### Selecting from crystals of space group R3 by effective hole mass

Among 9 crystals of space group R3, we look for an effective hole mass of 0.96 mₑ, to within 0.04 mₑ, running r2SCAN in VASP 6.6.1 for one candidate after another.

The minimum direct gap of each candidate is known from earlier calculations, as listed below.

\begin{tabular}{lr}
\hline
candidate & minimum direct gap (eV) \\
\hline
LiTi2BiO6 & 3.204 \\
CsCdP3O6 & 3.835 \\
MgZrCdGeO6 & 3.762 \\
K6NbPSe8 & 2.241 \\
Cd2Ge2N3Cl3 & 1.481 \\
SnAsPS6 & 0.853 \\
Mg2Ge2N3Cl3 & 2.234 \\
K6NbSbSe8 & 1.885 \\
K6NbAsSe8 & 1.770 \\
\hline
\end{tabular}

For crystals of space group R3, a larger minimum direct gap has mostly gone with a larger effective hole mass in earlier results. The choice is guided by that.

First up: LiTi2BiO6, with an effective hole mass of 2.08 mₑ. Since the result exceeds the target, SnAsPS6 follows, with a smaller minimum direct gap of 0.853 eV, and yields 0.47 mₑ. From the last two results, a straight line points to a minimum direct gap near 1.569 eV. Running Cd2Ge2N3Cl3, at 1.481 eV, gives 0.96 mₑ. With a result matching 0.96 mₑ, this crystal is the one looked for. It took three runs.